This study seeks the pressure that brings the lattice parameter c of BaZrAl2O6 (P4/mmm) to 7.395 Å, within 0.010 Å, by means of PET-OMAD-S calculations with UPET. Calculations could be carried out only at 0, 5, 10 and 20 GPa.

The search starts at 0 GPa and returns 7.436 Å. The value obtained so far is too high. Since pressure usually shortens the lattice parameters, the next run used 5 GPa, which gave 7.372 Å. The search concludes without a suitable setting. Between the neighbouring settings 0 GPa and 5 GPa the result passes through the target of 7.395 Å, yet neither value is within the tolerance. Of the two, 5 GPa comes closest, with 7.372 Å, and a linear estimate places the target at roughly 3.2 GPa.